The question here is which share of Br replaced by Cl gives LaBr3 (P6_3/m) a band gap of 3.449 eV, within 0.040 eV. We calculate the band gap with PBE, using Quantum ESPRESSO. For the geometry, we rely on a prior relaxation with PBEsol. Our runs are limited to the settings 0, 16.7, 66.7, 83.3 and 100 %.

The first run, at 83.3 %, gives 3.550 eV. This is too high, and one run does not show which way to move, so we make a second run at 16.7 %. It gives 3.078 eV.

Drawing a straight line through the last two results, we place the target at about 69 %. At 66.7 %, the nearest setting we can use, the result is 3.429 eV. The result falls within the tolerance, so no further run is needed.